To find a crystal among 8 crystals of three elements whose elastic constant C44 equals 23 GPa within 1 GPa, we calculated the elastic constant C44 candidate by candidate using PET-OMAD-S in UPET. Values of the mean nearest-neighbour distance for all candidates are available from earlier calculations and are listed below.

```
candidate,structure,mean nearest-neighbour distance (Å)
SrAl2P2,P6_3/mmc,2.5544
Y3SnC,Pm-3m,2.6160
AlGa4P5,R3m,2.3562
Si2Ge3Sn3,P3m1,2.5035
SrMg2Si2,P-3m1,2.8067
InB2P3,I-4m2,2.0842
CaPbTe2,P4/mmm,3.1905
NbV4Mo,F-43m,2.6114
```

Earlier results for crystals of three elements show that those with a larger mean nearest-neighbour distance mostly have a lower elastic constant C44, and this trend guided the choice among the candidates.

The initial calculation, for Y3SnC, gives 59 GPa.

This is above the target, so we turned to a crystal with a larger mean nearest-neighbour distance, namely CaPbTe2 (3.1905 Å), which gives 12 GPa.

The value falls short of the target, and we therefore selected SrMg2Si2, whose mean nearest-neighbour distance of 2.8067 Å is smaller. Its calculation gives 23 GPa.

The crystal thus meets the target of 23 GPa within the tolerance and is the one the search was aimed at.